Density of Ag2SnPbO4 (P-6m2) as a function of pressure

At what pressure does the density of Ag2SnPbO4 (P-6m2) come to 7.5 g/cm³, within 0.1 g/cm³? Calculations with r2SCAN in VASP answer this. The runs are restricted to 0, 3, 6, 9 and 12 GPa.

At 3 GPa the result is 7.7 g/cm³. The result is too high, and because pressure raises the density, the correction points toward 0 GPa. The run there gives 7.5 g/cm³. As this lies within the tolerance, no further runs are needed. The search took two runs.